The aim was a lattice parameter b of 7.332 Å for WMoO6 (Pmm2), with a tolerance of 0.010 Å, reached by varying the pressure. All runs were done in VASP at the PBE level. Runs were available for 0, 5, 10 and 20 GPa, and only for these.

A first run was made at 0 GPa. It gave 7.534 Å. The result up to this point was too high, and pressure usually shortens the lattice parameters. The search accordingly moved to 5 GPa, where the value was 7.490 Å. The straight line through the last two points crossed the target at about 23.0 GPa. At 20 GPa, the nearest setting, the result was 7.339 Å. Since this met the target within the tolerance, the search was complete after three runs.